Going through point defects in crystals that contain platinum to hit a chosen substitution energy

The question is which of 8 point defects in crystals that contain platinum reaches a substitution energy of 0.45 eV, give or take 0.06 eV. Each candidate gets its own rev-vdW-DF2 calculation in Quantum ESPRESSO 7.5. Here is the change in volume per atom of each candidate, from earlier calculations:

| candidate | crystal structure | defect | change in volume (%) |
|---|---|---|---|
| Pt3Te2Se2S2 | P3m1 | As-doped, cell of 36 atoms | -0.4 |
| Hf2PtSe4S2 | P3m1 | Bi-doped, cell of 36 atoms | 3.1 |
| Pt3Se5S | Cm | P-doped, cell of 27 atoms | -1.7 |
| PdPtSe4 | P2_1/c | P-doped, cell of 24 atoms | -6.7 |
| TiPtTe2Se2 | Pm | S-doped, cell of 24 atoms | -0.6 |
| PtSnS4 | P3m1 | Bi-doped, cell of 24 atoms | 3.2 |
| PtSe2 | CdI2 type | Al-doped, cell of 27 atoms | 1.3 |
| Pt5Se7S3 | P3m1 | Bi-doped, cell of 45 atoms | 0.5 |

So to pick the next candidate, we lean on what earlier results show for point defects in crystals that contain platinum: those with a larger change in volume per atom mostly have a higher substitution energy.

1. Our first calculation is for Bi-doped PtSnS4, and it gives 1.10 eV.
2. Since the result is above the target, we pick Bi-doped Pt5Se7S3 with its smaller change in volume per atom of 0.5 %. That gives 0.49 eV.

This crystal fits, and the search ends after two runs.